The goal is the thickness of a film with (110) faces at which NiSi2 (fluorite) has a density of states near the Fermi level of 0.311 states/eV per atom, to within 0.002 states/eV per atom. Each run uses PBE in VASP. Calculations can be done for 5.8, 9.6, 13.5 and 17.3 Å and for no other setting.

A first calculation at 17.3 Å gives 0.304 states/eV per atom. The result is too low, and the first run sat at the edge of the range. So only one direction is left. Running 13.5 Å gives 0.310 states/eV per atom. This is within the tolerance. The search ends.